# The share of Hf replaced by Zr that gives BaSrHf2O6 (P4/mmm) a chosen lattice parameter a

At which share of Hf replaced by Zr does the lattice parameter a of BaSrHf2O6 (P4/mmm) reach 4.139 Å? A deviation of 0.001 Å is allowed. The runs use PBEsol in Quantum ESPRESSO. The settings at which a calculation may be performed are restricted to 0, 25, 50, 75 and 100 %.

The search begins at 0 %. There the value is 4.133 Å. The first run used a setting at one end of the range. Its result was too low. Only settings on one side remain. The next run uses 50 %. It gives 4.145 Å. Draw a straight line through the last two results. It meets the target near 25 %. The closest setting is 25 %, which gives 4.139 Å. The value is close enough to the target. No further runs are needed.

All runs are collected in the table below. The order is the order of calculation.

| share replaced (%) | a (Å) |
|---|---|
| 0 | 4.133 |
| 50 | 4.145 |
| 25 | 4.139 |